For Ge2Sn2TeSe3 (Pm), we search for the share of Se replaced by S at which the volume per atom equals 24.828 Å³ within 0.090 Å³. All runs use rev-vdW-DF2 in VASP 6.6.1. Runs are possible at 0, 33.3, 66.7 and 100 %, and at no other setting.

The first run, at 0 %, gives 26.672 Å³. We start at the end of the available settings, and the value comes out too high. The remaining settings all lie on one side, so we take 66.7 % next and find 25.615 Å³. We continue in the same direction to 100 % and get 24.886 Å³. We accept this result, since it falls within the tolerance around the target 24.828 Å³. The search ends after three runs.